The aim here is to find the biaxial strain in the (001) plane at which Al2GaN3 (I-4m2) attains a mean nearest-neighbour distance of 1.8896 Å, to within 0.0009 Å. The mean nearest-neighbour distance is computed with PET-OMat-S+D3(BJ) in UPET 0.3.1. Calculations are available only at the following settings: -3, -2, -1 and 0 %.

We begin at -3 %, where the calculation yields 1.8834 Å.

The current value is too low, and the physics offers a clear guide here: stretching a crystal usually moves its atoms apart. Following this, the search turns to -1 %, where the value is 1.8960 Å.

A straight line through the last two runs reaches the target at about -2.0 %. The nearest available setting is -2 %, which gives 1.8897 Å.

That result is close enough to the target, so no further runs are needed. In total the search took three runs.